**Pressure and the change in volume per atom of Ni3Sn2S2 (R-3m)**

At which pressure does the change in volume per atom of Ni3Sn2S2 (R-3m) reach −5.0 %, within 0.5 %? Calculations with PBEsol in GPAW answer this. The calculations can be done at 5, 10, 15 and 20 GPa only.

At 20 GPa, the first run yields −13.9 %. The search started from an extreme setting. That run gave a value that was too low. All remaining settings therefore lie on one side. The next choice was 10 GPa, which gave −8.5 %.

A linear estimate from the last two runs points to about 3.5 GPa. We run the closest setting, 5 GPa, and get −4.9 %. This meets the target of −5.0 % within the tolerance. The search ends after three runs.

The following table gives every run, in the order of calculation.

```
pressure (GPa)	change in volume (%)
20	-13.9
10	-8.5
5	-4.9
```